We used CP2K with PBEsol to work out which strain along [010] under uniaxial stress gave ZrTi3Si4 (P2_1/m) a mean nearest-neighbour distance of 2.514 Å, allowing 0.001 Å either way. Only the settings 0, +0.75, +1.5 and +2.25 % are admissible for the calculations.

The first run, at 0 %, gave 2.502 Å. Since stretching a crystal usually moves its atoms apart, and our value was too low, we went to +1.5 % next. It came out at 2.514 Å. So we had hit the target within the tolerance and stopped.